At which pressure does the lattice parameter a of RbV2SbO6 (I-42m) come to 5.416 Å, within a tolerance of 0.010 Å? This is established through calculations with SevenNet-0 using SevenNet. The set of permitted settings comprises 0, 3, 6 and 9 GPa and nothing beyond these.

The starting point is 9 GPa, which gives 5.364 Å.

It is known that pressure usually shortens the lattice parameters. As the value at this stage is too low, the search proceeds to 6 GPa, which gives 5.415 Å.

The target of 5.416 Å is met at 6 GPa, where the result is 5.415 Å. In all, two runs were made.